## Volume per atom of AlGaSbP (Pmm2) as a function of biaxial strain in the (010) plane

This section determines the biaxial strain in the (010) plane at which the volume per atom of AlGaSbP (Pmm2) reaches 23.587 Å³, within 0.070 Å³, using PBEsol calculations in the unnamed plane-wave code. Calculations are available only at the settings -2, -1, 0, +1 and +2 %.

At 0 %, the initial run gives 24.282 Å³.

It is known that stretching a crystal usually gives it more volume. As the result so far is too high, the search moves to -1 %, where the value is 23.945 Å³.

A linear estimate from the last two results places the target near -2.1 %. The closest setting available, -2 %, yields 23.623 Å³.

The target of 23.587 Å³ is thereby met within the tolerance, and the search ends after three runs.

The table below collects the runs described above in chronological order.

```json
[
  {"strain (%)": 0, "volume per atom (Å³)": 24.282},
  {"strain (%)": -1, "volume per atom (Å³)": 23.945},
  {"strain (%)": -2, "volume per atom (Å³)": 23.623}
]
```